Finding the biaxial strain in the (001) plane that gives Ba2SnPbO6 (Fm-3m) a chosen in-plane stress

The aim is to find the biaxial strain in the (001) plane at which Ba2SnPbO6 (Fm-3m) has an in-plane stress of 4.6 GPa, within 0.5 GPa. The runs use PBE in VASP 6.6.1. The possible settings are -2, -1, +1 and +2 %. Values between them were not calculated.

The first run is made at +1 %. The result is 2.4 GPa. The last result was too low. In general, more stretching needs more tensile stress. This led to +2 % as the next setting, with a result of 4.5 GPa. This is close enough to the target. The search took two runs in all.